Target: a density of 4.932 g/cm³, tolerance 0.300 g/cm³, among 14 crystals that contain vanadium. The calculations use PBE in VASP 6.6.1 and treat one candidate at a time. The table gives the known mean atomic mass of each candidate.

| candidate | structure | mean atomic mass (u) |
|---|---|---|
| V6CoCu | P-6m2 | 53.52 |
| HfNbV2O8 | C2/m | 41.77 |
| Hf2TiVN4 | P2/m | 63.98 |
| NbVMoO6 | Cm | 37.31 |
| TaNb2V2N5 | R3m | 53.87 |
| TiV2W3N6 | Imm2 | 65.44 |
| VCr2AlO6 | R3 | 27.79 |
| TaVB2 | R-3m | 63.38 |
| ZrV2N3 | P-3m1 | 39.19 |
| TiV3O8 | Immm | 27.39 |
| HfVGa4 | Pmmm | 84.72 |
| VSiC2 | P3m1 | 25.76 |
| Nb3VB4 | Pm | 46.61 |
| TaVN2 | P-6m2 | 64.98 |

In crystals that contain vanadium, a higher mean atomic mass usually comes with a higher density, according to earlier results. The search relies on this.

The first calculation treats TaNb2V2N5 and yields 8.937 g/cm³. That is too high, so the next candidate has a lower mean atomic mass: VSiC2, at 25.76 u. It gives 3.874 g/cm³. From a straight line through the last two points, the target falls at a mean atomic mass of about 31.63 u. We take VCr2AlO6 (27.79 u), the nearest one left, and get 4.734 g/cm³. This is the crystal sought. The search takes three runs in all.